Screening crystals that contain selenium for a target band gap

Which of 11 crystals that contain selenium has a band gap of 1.128 eV, within 0.060 eV? The candidates were calculated one at a time with PBE in the unnamed plane-wave code to answer this. Earlier calculations give the formation energy of every candidate, and these values are collected in the following table.

```json
[
  {"candidate": "Mg3Zn2HgSe2S4 (Cm)", "formation energy (eV/atom)": -0.9562},
  {"candidate": "Mg6TeSe4S (P3m1)", "formation energy (eV/atom)": -1.2066},
  {"candidate": "ZnCd3Se4 (Pmm2)", "formation energy (eV/atom)": -0.6414},
  {"candidate": "LiInTeSe (P3m1)", "formation energy (eV/atom)": -0.6331},
  {"candidate": "Hg4Te3Se (P-43m)", "formation energy (eV/atom)": -0.1731},
  {"candidate": "VCrSe4 (Imma)", "formation energy (eV/atom)": -0.5283},
  {"candidate": "MgZn2SeS2 (P3m1)", "formation energy (eV/atom)": -0.9503},
  {"candidate": "K2Ag2GeSe4 (Fddd)", "formation energy (eV/atom)": -0.6416},
  {"candidate": "Mg2Zn4Se5S (P3m1)", "formation energy (eV/atom)": -0.8876},
  {"candidate": "Cd10Te8SeS (Cm)", "formation energy (eV/atom)": -0.4774},
  {"candidate": "PbSe (rock salt)", "formation energy (eV/atom)": -0.5709}
]
```

Among crystals that contain selenium, a higher formation energy has mostly gone along with a smaller band gap in earlier results, which served as a guide in this search.

Starting with ZnCd3Se4, the calculation yields 0.575 eV.

Being too low, the result leads to MgZn2SeS2, a candidate with a lower formation energy of −0.9503 eV/atom. Its calculation gives 1.683 eV.

The two most recent results, joined by a straight line, point to a formation energy near −0.7956 eV/atom, and Mg2Zn4Se5S, with −0.8876 eV/atom the closest of those left, gives 1.480 eV.

Since the result lies above the target, the next candidate has a higher formation energy. It is K2Ag2GeSe4, at −0.6416 eV/atom, and it gives 1.097 eV.

This is the crystal that was sought, and the search ends here.